**Finding the thickness of a hydrogen-capped film with (10-11) faces that gives Si (P6_3/mmc) the wanted ionisation energy**

Goal: the thickness of a hydrogen-capped film with (10-11) faces that brings the ionisation energy of Si (P6_3/mmc) to 4.99 eV, within 0.03 eV. Each run is a calculation with HSE06 in VASP. Runs are possible only at the following settings: 4.4, 7.3, 10.3 and 13.2 Å.

I start at 13.2 Å, which gives 4.92 eV. Only one direction is open now. The first run used the setting at the edge of the range and fell short, so the next run uses 10.3 Å. Its result is 5.01 eV. The target of 4.99 eV is now met within the tolerance, so the search ends after two runs.